The effective electron mass of crystals that contain gallium: a screening for a specified value

This search aims to identify, among 11 crystals that contain gallium, one whose effective electron mass equals 0.43 mₑ within 0.02 mₑ. The effective electron mass of each candidate is computed individually with PBE+D3(BJ) in CP2K. The geometries were not optimized with the present method. They had been relaxed with PBEsol in advance. The table below lists the band gap of each candidate, as obtained in earlier calculations.

| candidate | structure | band gap (eV) |
|---|---|---|
| GaBTeO2 | Cc | 1.0 |
| Al2GaIn2Sb5 | Cm | 0.4 |
| Al3GaF12 | Im-3m | 6.1 |
| Al3GaIn2N6 | Cm | 1.6 |
| Zn2GaInO5 | P6_3/mmc | 1.3 |
| AlGaS3 | Cm | 1.3 |
| AlGaB2N4 | Cm | 4.0 |
| La2AlGaO6 | P4/mmm | 3.3 |
| Al4Ga2As5P | P3m1 | 1.1 |
| Ga3InO6 | Cm | 1.7 |
| Al2GaSb2As | Imm2 | 0.6 |

Earlier results for crystals that contain gallium show that those with a larger band gap mostly have a larger effective electron mass. This guides the choice of candidates.

The first calculation concerns Zn2GaInO5. Its effective electron mass comes out at 0.19 mₑ. Since the value falls short of the target, the next candidate should have a larger band gap. The calculation for La2AlGaO6, whose band gap is 3.3 eV, gives 0.44 mₑ. This crystal is therefore the one sought, and the search ends here.